**Screening crystals of two elements by mean nearest-neighbour distance**

Among 11 crystals of two elements, we seek one whose mean nearest-neighbour distance is 2.25 Å within 0.05 Å, calculating candidates one by one with MACE-MPA-0 in MACE.

The following table lists the known mean atomic mass of all candidates.

| candidate | mean atomic mass (u) |
|---|---|
| NiCu3 (P-6m2) | 62.3 |
| Co6Ir (C2/m) | 78.0 |
| BaCd (CsCl type) | 124.9 |
| Ni3S2 (R32) | 48.0 |
| NbSi (Cmmm) | 60.5 |
| NbRe (Cmme) | 139.6 |
| KI (rock salt) | 83.0 |
| TaGe (zinc blende) | 126.8 |
| FePt3 (Cu3Au type) | 160.3 |
| CaH2 (rutile) | 14.0 |
| Si3C (R3m) | 24.1 |

In earlier results for crystals of two elements, the mean atomic masses and mean nearest-neighbour distances have mostly risen together, a higher mean atomic mass usually meaning a larger mean nearest-neighbour distance. The selection follows this pattern.

1. The calculation for NiCu3, the first candidate, yields 2.53 Å.
2. This is too high, so a crystal with a lower mean atomic mass is taken next: Ni3S2, whose mean atomic mass is 48.0 u. It gives 2.23 Å.

The target of 2.25 Å is matched to within the tolerance, and the search among the crystals stops here.